The target is a minimum direct gap of 4.1 eV, with a tolerance of 0.2 eV, and the candidates are 16 crystals that contain aluminium. Their minimum direct gap is calculated one by one with HSE06 in VASP.

The mean nearest-neighbour distance of each candidate, known from earlier calculations, is listed in the table below.

| candidate | structure | mean nearest-neighbour distance (Å) |
|---|---|---|
| ScAlO3 | R3c | 1.9101 |
| Al2GaSb3 | Imm2 | 2.6644 |
| AlN | wurtzite | 1.8857 |
| CaAl2O4 | P2_1/m | 1.9457 |
| Al2AgAsSe2 | I-4m2 | 2.4681 |
| Al3B3SbP2N3 | P31m | 1.7938 |
| Mg2NbAlO6 | Fm-3m | 2.0125 |
| Al2Ru | Fddd | 2.5592 |
| Li2AlGaSe4 | I-4 | 2.4359 |
| AlAg2BSe4 | I-4 | 2.2629 |
| AlAgSe2 | I-42d | 2.4659 |
| AlAgO2 | P6_3/mmc | 1.9661 |
| Al4GaSb2As3 | I-4m2 | 2.5267 |
| NbAlO4 | P2_12_12 | 1.9122 |
| AlGaAu2S4 | I-4 | 2.3321 |
| Al2Ag2TeSe3 | C2 | 2.4941 |

Earlier results for crystals that contain aluminium indicate that a larger mean nearest-neighbour distance mostly goes together with a smaller minimum direct gap. The choice of candidates was based on this.

The first calculation is made for CaAl2O4 and gives 6.9 eV. This is too high, so a crystal with a larger mean nearest-neighbour distance is tried next: Li2AlGaSe4, whose mean nearest-neighbour distance is 2.4359 Å. It gives 3.6 eV. By a linear estimate from the last two runs, the target lies at a mean nearest-neighbour distance of about 2.3616 Å. The calculation for the nearest remaining candidate, AlGaAu2S4 with 2.3321 Å, gives 1.5 eV. The calculation for AlGaAu2S4 departs from the expected trend and moves away from the target. This indicates that other factors besides the mean nearest-neighbour distance play a part. The search continues with the remaining candidates. With the result too low, AlAgO2 is chosen next for its smaller mean nearest-neighbour distance of 1.9661 Å. It gives 4.2 eV. This crystal is therefore the one that was sought, found after four runs.